Sought: the biaxial strain in the (100) plane at which TiMo7 (Cmmm) has a volume per atom of 15.631 Å³, within 0.030 Å³. Calculations with EAM in LAMMPS. The available settings are limited to -3, -2, -1 and 0 %.

Starting at 0 %, the result is 15.829 Å³. Current value: too high. Because stretching a crystal usually gives it more volume, the search moves to -2 % and obtains 15.451 Å³. By a straight line through the last two runs, the target lies at about -1.0 %. Run at -1 %, the nearest available: 15.636 Å³. That matches 15.631 Å³ within tolerance, and the search stops here, after three runs.